Looking through films that contain silver for a set value of surface energy

Which of these 12 films that contain silver comes to a surface energy of 1.108 J/m² within 0.040 J/m²? Candidates are taken one at a time, with EAM calculations in LAMMPS. The mean nearest-neighbour distance of each candidate is known from earlier calculations:

| candidate | crystal structure | film | mean nearest-neighbour distance (Å) |
|---|---|---|---|
| NiCu2Ag(100) | I-4m2 | 5.5 Å | 2.577 |
| Al4Ag(100) | C2/m | 8.2 Å | 2.737 |
| AgAu3Pd2(100) | C2/m | 4.6 Å | 2.710 |
| Zr2Ag(001) | I4/mmm | 6.0 Å | 2.909 |
| TiAg3(111) | Cu3Au type | 4.7 Å | 2.794 |
| Co2Cu2Ag(001) | C2/m | 4.3 Å | 2.475 |
| Ag3Au2(0001) | R-3m | 11.8 Å | 2.851 |
| Ag2Pd7(10-10) | P-31m | 8.3 Å | 2.688 |
| CoCuAg2(010) | C2/m | 8.0 Å | 2.586 |
| Ag6Au7(10-11) | R-3m | 9.3 Å | 2.735 |
| Ag6Au(11-20) | R-3 | 3.8 Å | 2.733 |
| CoAg(10-10) | R-3m | 6.3 Å | 2.541 |

For films that contain silver, earlier data show a lower surface energy mostly accompanying a larger mean nearest-neighbour distance. That trend informs which candidate comes next.

First up is Ag6Au7(10-11), which gives 0.900 J/m². Below target, hence a candidate with a smaller mean nearest-neighbour distance: Ag2Pd7(10-10), with 2.688 Å, giving 1.531 J/m². Linear estimate from the last two results: a mean nearest-neighbour distance of about 2.720 Å. The closest remaining candidate is AgAu3Pd2(100), at 2.710 Å, which gives 1.087 J/m². That matches the target of 1.108 J/m². Search closed after three runs.